**The strain along [001] under uniaxial stress required for a given uniaxial stress of Mg2SeS (P-4m2)**

The aim is to establish the strain along [001] under uniaxial stress for which the uniaxial stress of Mg2SeS (P-4m2) lies within 0.040 GPa of 0.175 GPa. To this end, runs at several settings were made with PBE+D3(BJ) in Quantum ESPRESSO. The available settings are restricted to -1.6, -0.8, +0.8 and +1.6 %, and no intermediate values can be computed.

The search begins at +1.6 %, where the value obtained is 0.422 GPa. At this stage the result is too high. It is known that more stretching needs more tensile stress, and the search therefore moves to -0.8 %, where the value is -0.180 GPa. On a linear estimate from the preceding two runs, the target should be met near +0.62 %. The next run is at +0.8 %, the nearest setting available, and gives 0.203 GPa. This value lies within the tolerance, so no further runs are needed.